This search finds the biaxial strain in the (0001) plane for which TiCd2SnO6 (R3) reaches a mean nearest-neighbour distance of 2.0270 Å, with a tolerance of 0.0010 Å. Runs use PBEsol in Quantum ESPRESSO. Permitted settings for the runs are -1.6, -0.8, 0, +0.8 and +1.6 %. Intermediate values are not available.

At 0 %, the result is 2.0208 Å. The current value is too low, and stretching a crystal usually moves its atoms apart. The search therefore moves to +1.6 %. The result there is 2.0335 Å. A straight line through the last two runs reaches the target near +0.78 %. The nearest available setting, +0.8 %, gives 2.0269 Å. The result lies within the tolerance, and no further runs are needed.